Using PBE in VASP, we calculate the band gap of 15 films that contain aluminium one at a time until one comes to 0.856 eV, within 0.080 eV.

From earlier calculations, the candidates have these values of mean nearest-neighbour distance:

```json
[
  {"candidate": "Al3GaAs3P(010)", "crystal structure": "Cm", "film": "4.0 Å", "mean nearest-neighbour distance (Å)": 2.3714},
  {"candidate": "Al2NiCu2Ag(110)", "crystal structure": "P4mm", "film": "8.6 Å", "mean nearest-neighbour distance (Å)": 2.5220},
  {"candidate": "AlGaSbAs(010)", "crystal structure": "Cm", "film": "10.5 Å", "mean nearest-neighbour distance (Å)": 2.5228},
  {"candidate": "Al2Ga3Sb2As3(100)", "crystal structure": "I-4m2", "film": "8.4 Å", "mean nearest-neighbour distance (Å)": 2.5197},
  {"candidate": "ScAlRu2(110)", "crystal structure": "–", "film": "9 Å, Al at the surface", "mean nearest-neighbour distance (Å)": 2.6378},
  {"candidate": "AlInSbN3(100)", "crystal structure": "–", "film": "10 Å, Sb at the surface", "mean nearest-neighbour distance (Å)": 1.9841},
  {"candidate": "Li3Al2GaO6(10-10)", "crystal structure": "P31m", "film": "13.9 Å", "mean nearest-neighbour distance (Å)": 1.7860},
  {"candidate": "Al2Ga3As3P2(100)", "crystal structure": "Imm2", "film": "6.0 Å", "mean nearest-neighbour distance (Å)": 2.4028},
  {"candidate": "Al3GaPN3(11-20)", "crystal structure": "P3m1", "film": "4.9 Å", "mean nearest-neighbour distance (Å)": 1.9139},
  {"candidate": "Al2Ni5Ru3(110)", "crystal structure": "–", "film": "9 Å, Al at the surface", "mean nearest-neighbour distance (Å)": 2.5480},
  {"candidate": "CaAl2Si2(11-20)", "crystal structure": "P-3m1", "film": "6.2 Å", "mean nearest-neighbour distance (Å)": 2.5917},
  {"candidate": "AlN(110)", "crystal structure": "zinc blende", "film": "6.2 Å", "mean nearest-neighbour distance (Å)": 1.8318},
  {"candidate": "AlGa5P6(010)", "crystal structure": "Cm", "film": "11.7 Å", "mean nearest-neighbour distance (Å)": 2.3611},
  {"candidate": "Al2GaP2N(100)", "crystal structure": "I-4m2", "film": "7.3 Å", "mean nearest-neighbour distance (Å)": 2.1107},
  {"candidate": "Al2NiAg(010)", "crystal structure": "C2/m", "film": "7.1 Å", "mean nearest-neighbour distance (Å)": 2.5355}
]
```

For films that contain aluminium, previous results suggest that the band gap is mostly smaller where the mean nearest-neighbour distance is larger. The choice is guided by this.

For the first candidate, Al2NiCu2Ag(110), the calculation gives 0.000 eV. The result lies below the target. We therefore move to Al2GaP2N(100), with a smaller mean nearest-neighbour distance of 2.1107 Å, and obtain 0.849 eV. So this crystal is the answer, matching 0.856 eV closely enough.